## Sifting through sheets that contain hafnium in pursuit of a given ionisation energy

We look for a crystal with an ionisation energy of 5.266 eV, within 0.050 eV, among 13 sheets that contain hafnium, calculating one candidate after another with PBE in CP2K 2026.2. For each candidate, the mean nearest-neighbour distance has already been calculated. Those values are as follows.

| candidate | mean nearest-neighbour distance (Å) |
|---|---|
| ZrHf3TeSe7 | 2.70 |
| Zr2Hf2Se5S3 | 2.61 |
| Hf3SeS5 | 2.56 |
| ZrHf2TeSe4S | 2.66 |
| Hf2SeS3 | 2.57 |
| HfSnN2Cl2 | 2.33 |
| Hf3Se2S4 | 2.57 |
| Hf2TeSeS2 | 2.63 |
| Hf2SnSe6 | 2.67 |
| Hf4TeSe4S3 | 2.62 |
| Hf2Se3S | 2.61 |
| HfTe2 | 2.90 |
| ZrHf2Se6 | 2.68 |

The choice is guided by what earlier results show for sheets that contain hafnium: those with a larger mean nearest-neighbour distance mostly have a lower ionisation energy.

First up is Hf4TeSe4S3: its ionisation energy comes out at 5.720 eV.

That is too high, so the next candidate should have a larger mean nearest-neighbour distance: ZrHf3TeSe7, with 2.70 Å. It gives 5.254 eV.

This is the crystal being sought, so the search ends here.